**Tuning the mean nearest-neighbour distance of Si7Ge (R3) by varying the biaxial strain in the (0001) plane**

Using PBEsol in the unnamed plane-wave code, we searched for the biaxial strain in the (0001) plane at which the mean nearest-neighbour distance of Si7Ge (R3) came to 2.3584 Å, within 0.0006 Å. Calculations could be done only for the settings 0, +0.8, +1.6 and +2.4 %, and no values between or beyond these were available.

At 0 %, the first calculation gave 2.3503 Å. At this point the value was too low. From physics, stretching a crystal usually moves its atoms apart. Following this, +0.8 % was run next and gave 2.3542 Å. A linear estimate based on the last two runs gave about +1.66 %. The run at the nearest available setting, +1.6 %, gave 2.3584 Å. This was within the tolerance of the target, so the search ended.

Every calculation mentioned so far is shown in the table below, listed in the order in which it was run.

| strain (%) | mean nearest-neighbour distance (Å) |
|---|---|
| 0 | 2.3503 |
| 0.8 | 2.3542 |
| 1.6 | 2.3584 |